For SbAsTe2S (single layer), the question was at which biaxial strain in its plane its ionisation energy would equal 4.841 eV, within 0.020 eV. It was answered with PBE+SOC calculations run in GPAW. Before these calculations, all structures were relaxed with PBE. The calculations could be set up only at the following settings: -2, -1, 0, +1 and +2 %.

At 0 %, the first result was 4.878 eV.

The value was above the target. With only one run the direction was unknown, so a second run followed at +1 %, giving 4.955 eV.

The direction proved wrong, and the search went to −2 % on the other side, where the value was 4.679 eV.

Since the results at −2 % and 0 % were on either side of the target, −1 % was tried next and gave 4.793 eV.

The search ended without a match. Settings −1 % and 0 % are neighbours, and their results bracketed 4.841 eV, yet both fell outside the tolerance. 0 % came closest at 4.878 eV, and linear interpolation placed the target near −0.4 %.